The task is to find the share of S replaced by Se at which LaS (rock salt) has a Young's modulus of 103 GPa, to within 1 GPa. The answer is sought through PBEsol calculations in VASP. The available runs are limited to the settings 0, 25, 50, 75 and 100 %.

The search begins at 100 %, which gives 93 GPa. The search began at the end of the range. That first value was too low. So the remaining settings all lie on one side. Next comes 50 %, which gives 103 GPa. That result lies within the tolerance, and the search is complete.